The search concerns which of 14 crystals that contain germanium has an effective electron mass of 0.44 mₑ to within 0.01 mₑ. Candidates are evaluated one by one using WC in GPAW 26.7.0. All calculations were carried out on structures previously relaxed with r2SCAN. The band gap of each candidate, as known from earlier calculations, is listed in the following table.

```
candidate	structure	band gap (eV)
ZnGe2O3	C2/m	1.828
HfGeO4	R-3m	1.583
Ge3PbO8	C2/m	0.390
Si2GeSnO8	Immm	2.544
SiGeN2O	Cc	3.920
Si3GeN4O2	P1	4.303
GeSnO4	P2_1/c	0.858
SiGeSn2O8	C2/m	1.494
SiGeO4	P2_1/c	2.875
Ge2N2O	Cmc2_1	2.861
SiGe5N8	I-4	2.289
SiGe2SnO8	P-1	1.635
Cu2GePbS4	I-4	0.552
SiGe3N4O2	P1	3.352
```

The choice of candidates is guided by earlier results for crystals that contain germanium, in which those with a larger band gap mostly show a larger effective electron mass. The search begins with GeSnO4, for which an effective electron mass of 0.18 mₑ is calculated. As the result is too low, Si2GeSnO8 is calculated next, its band gap of 2.544 eV being larger. It yields 0.31 mₑ. The target is estimated at a band gap of about 4.230 eV by a straight line through the last two points, and Si3GeN4O2, with 4.303 eV, is the closest remaining choice. It gives 0.52 mₑ. Taking a straight line through the preceding two results, a band gap near 3.633 eV is predicted. Among the remaining crystals, SiGe3N4O2 (3.352 eV) is nearest and yields 0.38 mₑ. A straight line through the last two results places the target at a band gap of about 3.760 eV. Of the remaining candidates, SiGeN2O (3.920 eV) lies closest and gives 0.43 mₑ. The target of 0.44 mₑ is thus met by this crystal, and no further candidates were examined.